### Which biaxial strain in the (100) plane brings the volume per atom of TiO2 (P4_2/mnm) to its target value

At what biaxial strain in the (100) plane does the volume per atom of TiO2 (P4_2/mnm) come to 10.533 Å³, within 0.030 Å³? To answer this, we ran calculations with PBE in VASP at a sequence of settings. The calculations could only be carried out at -3, -1.5, 0, +1.5 and +3 %, so the answer has to be read from these settings.

Our starting point was 0 %, where the calculation gave 10.679 Å³. The value obtained so far was too high, and since stretching a crystal usually gives it more volume, the search moved to -1.5 %, which gave 10.550 Å³. That is close enough to the target of 10.533 Å³, and no further runs were needed.